I searched for the share of Al replaced by In at which the density of MgAl (R-3m) is 5.019 g/cm³, give or take 0.100 g/cm³, using PET-MAD-S 1.6 in UPET 0.3.1. Only 0, 25, 50, 75 and 100 % are available as settings for these runs.

The first run, at 75 %, gave 4.471 g/cm³. Too low, but with only one run I couldn't tell which way to move. A second run at 25 % gave 3.064 g/cm³.

A straight line through the last two runs reaches the target at about 94 %. The nearest setting available is 100 %, which gave 5.084 g/cm³. Since that falls inside the tolerance, no further runs were needed. In total it took three runs.